This search seeks the biaxial strain in the (001) plane for which SiGeO4 (P2_1/c) has a minimum direct gap of 2.780 eV, with a tolerance of 0.020 eV. Each run is a PBEsol calculation performed in GPAW. Prior to these calculations, all structures were relaxed with r2SCAN. Calculations are available only at the following settings: 0, +0.75, +1.5 and +2.25 %.

A first calculation is made at 0 % and returns 2.888 eV. The initial calculation was made at an extreme setting and produced a value above the target. This leaves only settings on one side, and the search proceeds to +0.75 %, for which the result is 2.776 eV. The target of 2.780 eV is thereby met within the tolerance, and the search stops here. Interpolated between the runs, the setting that gives exactly 2.780 eV lies near +0.723 %.